### Searching crystals that contain nitrogen for a chosen band gap

We look for a band gap of 4.763 eV, within 0.090 eV, among 10 crystals that contain nitrogen. Each candidate is calculated separately. The method is RPBE, the program SIESTA. The structures used here come from an earlier relaxation with r2SCAN. The table gives the known mean atomic mass of each candidate.

```
candidate  structure  mean atomic mass (u)
Zr3MoN4        P-6m2                 53.21
Ge3N4           P31c                 39.13
Si3N4           P31c                 20.04
LaHfNO2         Pmma                 72.68
TaNbCN          P3m1                 74.97
YSc4GaN6        Cmmm                 35.21
LaTiNO2         Pmma                 46.56
Ga2InN3        I-4m2                 49.38
Sn3N4           P31c                 58.88
In2SbN          P3m1                 91.35
```

Earlier results for crystals that contain nitrogen show a pattern. Those with a higher mean atomic mass mostly have a smaller band gap. We use this to choose the next candidate. Our first choice is In2SbN. The calculated band gap is 0.000 eV. The result is too low. A crystal with a lower mean atomic mass should help. We choose Si3N4, at 20.04 u, and get 4.721 eV. This crystal meets the target of 4.763 eV. The search ends after two runs.